## Selecting among crystals that contain scandium by density

The aim is to find which of 11 crystals that contain scandium has a density of 5.653 g/cm³, to within 0.060 g/cm³. The density is calculated with LDA in CP2K, one candidate at a time.

The table below gives the known mean atomic mass of each candidate.

```
candidate         mean atomic mass (u)
YScAlN3 (I4mm)                      34
LaScZnO4 (I4mm)                     45
ScB2As3 (P-3m1)                     49
Sc3InN4 (I4/mmm)                    38
ScGaN2 (P4/mmm)                     36
ScInCu2O4 (C2/m)                    44
Sc2GaInN4 (P2/m)                    41
Sc2Ge2O5 (P-3m1)                    35
ScGa2BN4 (Cm)                       31
ScAlO3 (R3c)                        24
ScAlInN3 (Cm)                       38
```

Previous work on crystals that contain scandium shows that a higher mean atomic mass usually goes with a higher density. Within crystals that contain scandium, this serves as a guide when choosing which candidate to calculate.

The search starts with Sc2GaInN4, which gives 6.300 g/cm³. This is too high, so the next candidate has a lower mean atomic mass: YScAlN3, with 34 u. It gives 4.939 g/cm³. Too low, so the search moves to a higher mean atomic mass. Sc3InN4, at 38 u, yields 5.628 g/cm³. The search therefore ends here, after three runs, with this crystal as the answer.